The task was to identify which of 14 crystals that contain antimony has a density of 6.46 g/cm³ within 0.10 g/cm³. The density was computed successively for individual candidates with PET-OMAD-S in UPET.

The candidates and their previously known mean atomic mass are as follows.

| candidate | mean atomic mass (u) |
|---|---|
| Al2In2Sb3N (R3m) | 82.86 |
| Al2In3SbP4 (Cm) | 64.41 |
| TlSbO3 (R-3) | 74.83 |
| In4Sb3As (P-4m2) | 112.44 |
| Al3GaInSb5 (Cm) | 87.43 |
| Al2In3Sb5 (Cm) | 100.72 |
| K2CuSb (Cmcm) | 65.88 |
| Ga5SbP6 (P1) | 54.68 |
| Al2SbP (P-4m2) | 51.67 |
| GaIn2SbAs4 (I-4) | 90.10 |
| Cd4AgAu3Sb4 (P-43m) | 136.29 |
| Al6Sb5As (Pm) | 70.47 |
| Ga3InBi2SbP (Cm) | 111.84 |
| Nb2SbPO10 (Pm) | 35.61 |

Earlier results for crystals that contain antimony show that those with a higher mean atomic mass mostly have a higher density. This trend was used to guide the choice among the candidates.

For Al2In2Sb3N, the first candidate, the calculation yields 5.23 g/cm³. Since the result is too low, Al2In3Sb5, whose mean atomic mass is higher at 100.72 u, was calculated next, giving 5.17 g/cm³. The outcome for Al2In3Sb5 does not follow the rule of thumb, suggesting that the mean atomic mass accounts for only part of the variation. With the value below the target, the search moved to Ga3InBi2SbP, a crystal with a higher mean atomic mass (111.84 u), which gives 6.40 g/cm³. With 6.40 g/cm³, Ga3InBi2SbP meets the target of 6.46 g/cm³ after three runs.